### Which of the crystals of three elements meets a target minimum direct gap?

The aim is to identify, from 12 crystals of three elements, a crystal whose minimum direct gap equals 2.4 eV with a tolerance of 0.1 eV. Candidates are calculated one after another with r2SCAN+rVV10 in VASP. The candidates and their known values of the mean atomic mass are given in the following table.

```
candidate,mean atomic mass (u)
MgTiN2 (R-3m),25.05
LiCu3O2 (R-3m),38.26
Cu7AuO4 (P2/m),58.82
WSeS (R3m),98.29
PtSeS (P6_3mc),102.04
RbNbO3 (cubic perovskite),45.27
Li3NbO4 (I-43m),22.22
Hf3TiO8 (P-4m2),59.28
Ga2InAs3 (P3m1),79.84
Ga2SeS (P-6m2),62.62
PtSeS (P3m1),102.04
TiSnSe4 (P-3m1),80.41
```

Among crystals of three elements, previous calculations show that a higher mean atomic mass generally accompanies a smaller minimum direct gap. The selection is informed by this correlation.

We begin with Li3NbO4, for which the minimum direct gap is 4.4 eV. Since the result lies above the target, the next candidate should have a higher mean atomic mass. The choice is Ga2SeS (62.62 u), giving 1.6 eV. From a linear estimate through the last two points, the target should lie at a mean atomic mass of approximately 51.08 u. We therefore calculate RbNbO3 (45.27 u), the nearest remaining candidate, obtaining 2.4 eV. The target is reproduced within the tolerance, and this crystal is accordingly selected.